We looked for the pressure at which Si2GeSnO8 (Imm2) has a lattice parameter a of 6.13 Å, to within 0.01 Å, using PBEsol in GPAW. Only the settings 0, 5, 10 and 15 GPa were available for the runs.

At 0 GPa, the first calculation gave 6.18 Å.
Because pressure usually shortens the lattice parameters and the last result was too high, the next setting followed directly: 10 GPa. Its run gave 6.09 Å.
Drawing a straight line through the last two results put the target near 5.6 GPa. The closest setting we could use was 5 GPa. It gave 6.13 Å.
This was close enough to 6.13 Å, which ended the search after three runs.